Which pressure brings the density of CuAu (P4/mmm) to 15.521 g/cm³, within 0.080 g/cm³? The answer is sought with r2SCAN in the unnamed plane-wave code. Calculations are available only at the following settings: 0, 5, 10 and 20 GPa.

A first calculation at 10 GPa yields 15.723 g/cm³.

So far the result is too high. It is known that pressure raises the density. The search therefore continues with 5 GPa and obtains 15.329 g/cm³. Neither 5 GPa nor 10 GPa gives a result within the tolerance, although the target of 15.521 g/cm³ falls between them and no setting lies in between. Of the two, 5 GPa comes closer, with 15.329 g/cm³. A straight line through both results meets the target at roughly 7.4 GPa.